**Searching among crystals that contain tin for a chosen Debye temperature**

Which of 10 crystals that contain tin has a Debye temperature of 250.76 K, within 10.00 K? The Debye temperature is calculated with SevenNet-l3i5 in SevenNet, one candidate at a time.

The candidates are listed below together with their mean atomic mass, which is known beforehand.

| candidate | structure | mean atomic mass (u) |
|---|---|---|
| Si5GeSn2 | Pm | 56 |
| SiSn | Pmma | 73 |
| CoRu2Sn | Pm-3m | 95 |
| Cu4AgAu3Sn4 | Amm2 | 119 |
| SnO2 | P3_221 | 50 |
| Ni3AuSn4 | P2/m | 106 |
| NiAuSn2 | P3m1 | 123 |
| MgTiSnO5 | Cmc2_1 | 34 |
| Si7Sn9 | P3m1 | 79 |
| HfSiGeSnO8 | Pmmm | 44 |

For crystals that contain tin, earlier work suggests a general tendency: where the mean atomic mass is higher, the Debye temperature is mostly lower. The search makes use of this.

The first candidate is Cu4AgAu3Sn4, whose Debye temperature comes out as 161.53 K.

Since the value is too low, the next candidate should have a lower mean atomic mass. CoRu2Sn, with 95 u, gives 229.66 K.

The target should lie near a mean atomic mass of 88 u, by a straight line through the last two results. Si7Sn9 has 79 u, the nearest value left. The calculation gives 217.69 K.

Here the rule of thumb fails: Si7Sn9 moves the result away from the target, showing that the mean atomic mass does not tell the whole story. The search carries on. Since the value is too low, the next candidate should have a lower mean atomic mass. SiSn, with 73 u, gives 257.51 K.

This crystal is therefore the one sought, and the search ends here.